**Picking one of the crystals of two elements by its elastic constant C44**

The search runs over 14 crystals of two elements. The target elastic constant C44 is 74 GPa, within 3 GPa. One candidate at a time gets a SevenNet-0 calculation in SevenNet.

The table below lists the volume per atom for each candidate. These values come from earlier calculations.

```
candidate    structure  volume per atom (Å³)
Li3P             Fm-3m                 13.19
InSb       zinc blende                 36.51
LaS          rock salt                 25.37
MgAu         CsCl type                 18.09
NbC          rock salt                 11.43
CuMo3             R-3m                 14.95
In4Pt            Im-3m                 25.74
ReMo3            Pm-3n                 15.83
Ni5Au3          I4/mmm                 13.71
MnAl3       Cu3Au type                 14.13
MgO        zinc blende                 12.32
BaGa5           P6/mmm                 23.27
CaSe         rock salt                 26.52
Y2O3             P-3m1                 13.91
```

Earlier results give us a hint for crystals of two elements. Those with a larger volume per atom mostly have a lower elastic constant C44. We let this guide the choice.

We calculate MnAl3 first and get 34 GPa.

That is too low. So we want a crystal whose volume per atom is smaller. We take NbC, with a volume per atom of 11.43 Å³. It gives 97 GPa.

Draw a straight line through the last two results. It puts the target at a volume per atom of about 12.42 Å³. Of the crystals left, MgO comes nearest, at 12.32 Å³. It gives 73 GPa.

This meets 74 GPa within the tolerance. So the search has found its crystal.